### The work function of ZnCu (CsCl type) as a function of thickness of a film with (110) faces

At which thickness of a film with (110) faces does the work function of ZnCu (CsCl type) reach 4.65 eV, within 0.01 eV? We answered this with calculations using PBE+D3(BJ) in VASP. We took structures that had already been relaxed with PBEsol. Calculations are available only at 6.2, 8.2, 10.3 and 12.4 Å, so the answer is limited to these settings.

The first run, at 8.2 Å, gives 4.61 eV. As the result is too low and the direction is not yet known, a second run at 6.2 Å followed, giving 4.55 eV. Moving the wrong way, the result called for a run on the other side, at 12.4 Å, which yields 4.69 eV. Since the results at 8.2 Å and 12.4 Å bracket the target, the next run was at 10.3 Å, in between. It gives 4.65 eV. This lies within the tolerance around the target of 4.65 eV, so the search ends after four runs.